Biaxial strain in the (010) plane and the volume per atom of CaZrO3 (Cm)

We look for the biaxial strain in the (010) plane that brings the volume per atom of CaZrO3 (Cm) to 12.75 Å³ (tolerance 0.02 Å³), calculating with r2SCAN in VASP. Runs are only possible at the settings -2.4, -1.6, -0.8 and 0 %.

A first run at 0 % yields 13.08 Å³.

So far the result is too high. It is known that stretching a crystal usually gives it more volume, so -1.6 % is the next setting to try. It gives 12.86 Å³.

A linear estimate from the last two points puts the target near -2.40 %. We run at -2.4 %, the closest setting, and get 12.74 Å³.

With this result inside the tolerance, the search is complete.